### Minimum direct gap across crystals that contain zirconium: locating a match

Task: among 15 crystals that contain zirconium, find one with a minimum direct gap of 4.926 eV, within 0.100 eV. The minimum direct gap is calculated one candidate at a time with r2SCAN0 in VASP 6.6.1. All crystals were relaxed with PBE first. Already at hand is the mean atomic mass of every candidate:

| candidate | mean atomic mass (u) |
|---|---|
| ZrHfSi2O8 (P1) | 38 |
| Zr3HfS8 (Pmm2) | 59 |
| Sr2ZrTiO6 (Fm-3m) | 41 |
| ZrTiPb2O6 (Pmm2) | 65 |
| ZrHfSi2O8 (P2) | 38 |
| ZrHfO4 (P-4m2) | 56 |
| ZrHf2TiO8 (I-42m) | 52 |
| Ba2ZrTiO6 (P4mm) | 51 |
| ZrHfGe2O8 (P2) | 45 |
| ZrHfTi2O8 (P2) | 41 |
| SrZrHfSnO6 (R3m) | 57 |
| ZrHf2TiO8 (C2/m) | 52 |
| ZrTiPb2O6 (I4/m) | 65 |
| ZrHfGe2O8 (Pmmm) | 45 |
| ZrTi2Pb3O9 (P4mm) | 64 |

Among crystals that contain zirconium, those with a higher mean atomic mass mostly have a smaller minimum direct gap, according to earlier results. The choice follows that. ZrHfO4 comes first, with a minimum direct gap of 7.138 eV. The last result is above the target, so the search moves to a higher mean atomic mass. ZrTiPb2O6 (Pmm2), with 65 u, gives 4.753 eV. Joining the last two results by a straight line points to a mean atomic mass of roughly 64 u. ZrTi2Pb3O9 lies nearest with 64 u and yields 4.974 eV. The search ends here, after three runs. This crystal is the one sought.